**Finding the biaxial strain in the (100) plane that gives TiSO5 (Pnma) a chosen mean nearest-neighbour distance**

The question is at which biaxial strain in the (100) plane the mean nearest-neighbour distance of TiSO5 (Pnma) reaches 1.565 Å, within 0.001 Å. Calculations with PET-OMAD-S in UPET answer it. Values can be obtained at -1.6, -0.8, 0, +0.8 and +1.6 %, but not in between.

The search starts at 0 %. This gives 1.563 Å.

The next run uses +0.8 % and gives 1.565 Å. This choice follows from the last result, which was too low, and from the fact that stretching a crystal usually moves its atoms apart.

The result is close enough to the target. The search took two runs.